# BN (zinc blende): search over thickness of a film with (110) faces for a target band gap

Goal: a band gap of 2.24 eV for BN (zinc blende), within 0.04 eV, by tuning the thickness of a film with (110) faces. Calculations: PBE in GPAW. The settings open to me are 3.8, 6.4, 9 and 11.5 Å, and nothing else.

At 9 Å the result is 2.31 eV.

Above target. One run is not enough to choose a direction, so next is 3.8 Å, giving 0.49 eV.

The results at 3.8 Å and 9 Å bracket the target. I ran 6.4 Å between them and got 2.22 eV.

Close enough to 2.24 eV. Search done.